# Target net spin moment per atom of CoRu (Pm): scan over biaxial strain in the (001) plane

This search looked for the biaxial strain in the (001) plane at which CoRu (Pm) had a net spin moment per atom of 0.363 μB, within 0.004 μB. All runs used LDA in SIESTA. The geometries came from an earlier relaxation with PBEsol. Only the settings -0.75, 0, +0.75 and +1.5 % were accessible to the calculations.

We started at 0 %, which gave 0.310 μB. The value was below the target. Since a single run gave no direction, we tried +0.75 % next, which gave 0.337 μB. The last two runs, joined by a straight line, pointed to about +1.47 %. The next run was therefore made at +1.5 %, the nearest available setting, and gave 0.361 μB. The value fell within the tolerance around the target of 0.363 μB, which ended the search.